# Matching a set density of states near the Fermi level within films that contain tantalum

Which of 12 films that contain tantalum has a density of states near the Fermi level of 0.435 states/eV per atom, within 0.040 states/eV per atom? The density of states near the Fermi level is calculated for one candidate at a time with PBEsol in GPAW.

The table lists the mean nearest-neighbour distance of every candidate, taken from earlier calculations.

```json
[
  {"candidate": "TaW(100)", "crystal structure": "Cmmm", "film": "6.4 Å", "mean nearest-neighbour distance (Å)": 2.6433},
  {"candidate": "Ta2V(001)", "crystal structure": "Fmmm", "film": "13.3 Å", "mean nearest-neighbour distance (Å)": 2.6217},
  {"candidate": "TaNbAsP(100)", "crystal structure": "Imm2", "film": "6.7 Å", "mean nearest-neighbour distance (Å)": 2.4720},
  {"candidate": "TaWMo(110)", "crystal structure": "I4mm", "film": "9.0 Å", "mean nearest-neighbour distance (Å)": 2.6649},
  {"candidate": "TaN(10-10)", "crystal structure": "P-62m", "film": "7.5 Å", "mean nearest-neighbour distance (Å)": 2.0781},
  {"candidate": "TaWMoSi6(100)", "crystal structure": "Fmm2", "film": "6.8 Å", "mean nearest-neighbour distance (Å)": 2.5557},
  {"candidate": "TaVC2(110)", "crystal structure": "P4/mmm", "film": "10.8 Å", "mean nearest-neighbour distance (Å)": 2.0926},
  {"candidate": "Ta3As2P(010)", "crystal structure": "Imm2", "film": "15.2 Å", "mean nearest-neighbour distance (Å)": 2.5276},
  {"candidate": "TaC(10-10)", "crystal structure": "P6_3mc", "film": "14.7 Å", "mean nearest-neighbour distance (Å)": 2.0444},
  {"candidate": "Ta5NbC6(100)", "crystal structure": "C2/m", "film": "14.2 Å", "mean nearest-neighbour distance (Å)": 2.1759},
  {"candidate": "HfTaCrN3(010)", "crystal structure": "Imm2", "film": "8.7 Å", "mean nearest-neighbour distance (Å)": 2.0927},
  {"candidate": "TaSi2C3(11-20)", "crystal structure": "P3m1", "film": "5.6 Å", "mean nearest-neighbour distance (Å)": 1.7661}
]
```

Earlier results for films that contain tantalum show that those with a larger mean nearest-neighbour distance mostly have a higher density of states near the Fermi level. This guides the choice.

1. The first candidate is Ta3As2P(010), with a calculated density of states near the Fermi level of 0.349 states/eV per atom.
2. The value is below the target, so Ta2V(001) comes next. Its mean nearest-neighbour distance, 2.6217 Å, is larger, and its result is 1.329 states/eV per atom.
3. The straight line through the last two results reaches the target at a mean nearest-neighbour distance of about 2.5359 Å, and TaWMoSi6(100) (2.5557 Å) is closest among those left. It gives 0.808 states/eV per atom.

Outcome: none. Interval for the mean nearest-neighbour distance, from the results and the search rule: 2.5276 Å to 2.5557 Å. Untried candidates in that interval: none. Closest result: Ta3As2P(010), 0.349 states/eV per atom.